### Screening crystals of space group P2 that contain silicon by longitudinal speed of sound

Which of 12 crystals of space group P2 that contain silicon has a longitudinal speed of sound of 6.93 km/s, within 0.04 km/s? Candidates are calculated one at a time, using PET-OMAD-S in UPET 0.3.1.

Earlier calculations give the mean nearest-neighbour distance of each candidate:

\begin{tabular}{lr}
\hline
candidate & mean nearest-neighbour distance (Å) \\
\hline
ZrTiTaSi6 & 2.57 \\
ZrTaVSi6 & 2.53 \\
TiNbWSi6 & 2.53 \\
Ti3WSi5Ge3 & 2.55 \\
HfTiWSi6 & 2.55 \\
ZrTaNbSi6 & 2.58 \\
Zr3WSi5Ge3 & 2.64 \\
TiVWSi6 & 2.50 \\
ZrTaMoSi6 & 2.56 \\
Hf3WSi5Ge3 & 2.62 \\
ZrTaWSi6 & 2.56 \\
ZrTiWSi6 & 2.55 \\
\hline
\end{tabular}

Earlier results cover crystals of space group P2 that contain silicon. In these, the longitudinal speed of sound is mostly lower where the mean nearest-neighbour distance is larger. The search uses this as a guide.

Candidate one is Ti3WSi5Ge3. Result: 6.61 km/s.

The result is too low. Next is ZrTaVSi6, with a smaller mean nearest-neighbour distance (2.53 Å). It gives 6.92 km/s.

This is the crystal that was looked for. The search took two runs.